Setting the density of TaMo3S8 (P-6m2) by varying the biaxial strain in the (0001) plane

The question is which biaxial strain in the (0001) plane gives TaMo3S8 (P-6m2) a density of 5.29 g/cm³, with a tolerance of 0.02 g/cm³. PBE+D3(BJ) calculations in VASP settle it. The choice is limited to 0, +1.5, +3 and +4.5 %, since calculations are possible at these settings and at no others.

The search begins at 0 %, with a result of 5.69 g/cm³. It is known that stretching a crystal usually lowers its density. Because the current value is too high, the next run used +1.5 % and obtained 5.55 g/cm³. Drawing a straight line through the last two results puts the target near +4.3 %. The run at +4.5 %, the nearest setting, gives 5.28 g/cm³. That result is within the tolerance, and the search stops after three runs.

For reference, the runs described so far are listed below in the order of their execution.

| strain (%) | density (g/cm³) |
|---|---|
| 0 | 5.69 |
| 1.5 | 5.55 |
| 4.5 | 5.28 |